At which share of Y replaced by Bi does the lattice parameter a of YCuO2 (R-3m) reach 3.620 Å, give or take 0.010 Å? Calculations with PBEsol in GPAW 26.7.0 can answer that. The possible settings are 0, 33.3, 66.7 and 100 %. Runs at other values are not an option.

To begin with, a run at 0 % gives 3.502 Å. The opening run sat at one end of the range of settings, and its value was too low. With only one direction left to explore, we move to 66.7 %, which produces 3.621 Å. With this result inside the tolerance, the search is complete after two runs.